We searched for the biaxial strain in the (100) plane that brought the volume per atom of TaNbW2C4 (P2/m) to 10.910 Å³, to within 0.010 Å³, using PBE calculations in VASP. Only a fixed set of settings was available for the simulations: -1, -0.5, 0, +0.5 and +1 %.

The search began at 0 %, which gave 10.855 Å³. With the current value too low, the search drew on a basic fact: stretching a crystal usually gives it more volume. Following it, the next run was made at +0.5 % and gave 10.916 Å³. This matched 10.910 Å³ closely enough, and the search was complete.